# Screening crystals of three elements for a target minimum direct gap

13 crystals of three elements are candidates. Goal: minimum direct gap 4.2 eV within 0.2 eV. The minimum direct gap of each is computed in turn with TASK in GPAW. All crystal structures come from a prior relaxation with HSE06. Candidates, with mean atomic mass as already known:

```
candidate  structure  mean atomic mass (u)
AlCuO2          R-3m                    31
AgGaS2         I-42d                    60
SrZrO3        I4/mcm                    45
ScVO4       I4_1/amd                    27
SrCaF4        P4/mmm                    34
Ba3Se2S         Immm                   100
Si3Ge3N8          R3                    30
ZrSiSe4     I4_1/amd                    73
AlAuSe2        I-42d                    95
ZrSiO4      I4_1/amd                    31
Ba5TeSe4        I4/m                   113
Ge2Bi2Te5         Cm                   133
Mg4TeSe3       Pm-3m                    58
```

The choice relies on earlier results for crystals of three elements: where the mean atomic mass is higher, the minimum direct gap is mostly smaller. The first candidate is ZrSiSe4, with a minimum direct gap of 1.9 eV. Below target. SrCaF4, whose mean atomic mass is lower at 34 u, gives 10.3 eV. The last two results, joined by a straight line, place the target near a mean atomic mass of 62 u. AgGaS2, with 60 u, is closest of those left. Result: 2.4 eV. A straight line through the last two results puts the target at a mean atomic mass of about 54 u. Nearest among those left: Mg4TeSe3 (58 u), giving 3.4 eV. The value is too low. SrZrO3, with a lower mean atomic mass of 45 u, comes next and gives 5.0 eV. In total, five runs were made. The wanted mean atomic mass was expected between 45 u and 58 u, judging by the results and the rule that directed the search. The untried candidates all lie outside this range. The closest result belongs to SrZrO3: 5.0 eV.